The question addressed by these LDA calculations in VASP 6.6.1 is at which biaxial strain in the (001) plane the c-axis product of resistivity and mean free path of ScRu (CsCl type) equals 6.193 ×10⁻¹⁶ Ω m², within a tolerance of 0.005 ×10⁻¹⁶ Ω m². Only the settings -1, -0.5, +0.5 and +1 % were available for the runs.

We start at +1 %, where the calculation yields 6.107 ×10⁻¹⁶ Ω m². The opening run sat at one end of the available settings, and the value it produced was too low. The remaining candidates all lie on one side, so -0.5 % comes next. Its result is 6.195 ×10⁻¹⁶ Ω m².

That value is close enough to the target of 6.193 ×10⁻¹⁶ Ω m², and no further runs are needed. By interpolation between the results, a value of exactly 6.193 ×10⁻¹⁶ Ω m² corresponds to about -0.466 %.